A screen of crystals that contain silver for a chosen band gap

Which of 8 crystals that contain silver has a band gap of 1.906 eV, within 0.050 eV? The band gap is calculated for one candidate at a time with HSE06 in VASP 6.6.1. The geometries were taken from a preceding relaxation with PBEsol. The following table gives the mean atomic mass, which is known for all candidates.

```
candidate      structure  mean atomic mass (u)
Li2Ga4CuAgS8        Amm2                    45
ZrZnAg2Se4         I-42m                    86
Ga2AgAsS2          I-4m2                    64
CuAg2Br3           P-3m1                    86
AlGaAg2Te2Se2         C2                    91
Ba6AgBiN2          P-6m2                   117
Cs2ScAgCl6         P-3m1                    63
Cu3AgO2             R-3m                    55
```

Earlier results for crystals that contain silver show that those with a higher mean atomic mass mostly have a smaller band gap. This tendency guides the choice among the candidates. A first calculation for CuAg2Br3 yields 1.748 eV. Because this is too low, the search moves to Ga2AgAsS2, a crystal with a lower mean atomic mass of 64 u. Its result is 1.202 eV. Against the expected trend, Ga2AgAsS2 moves the result away from the target, which shows that the mean atomic mass is not all that counts. We continue the search. With the result below the target, we continue with Cu3AgO2, whose mean atomic mass is lower at 55 u. It gives 1.921 eV. For Cu3AgO2 we obtain 1.921 eV, which meets the target after three runs.